At which pressure does the lattice parameter b of Si3C2 (Imm2) come to 2.776 Å, within 0.006 Å? I answered this with calculations using PBE in SIESTA. Only 0, 5, 10, 15 and 20 GPa can be used as settings.

I started at 20 GPa, which gives 2.764 Å. At this point the result was too low. It is known that pressure usually shortens the lattice parameters, so the next run used 10 GPa and gave 2.826 Å.

With the target between the values at 10 GPa and 20 GPa, I chose 15 GPa, which lies between these settings, and obtained 2.794 Å. The search ends without a setting inside the tolerance. Settings 15 GPa and 20 GPa are neighbours and bracket the target of 2.776 Å, yet both miss it. I report 20 GPa as the closest, giving 2.764 Å, and a linear interpolation between 15 GPa and 20 GPa places the target at roughly 18.0 GPa.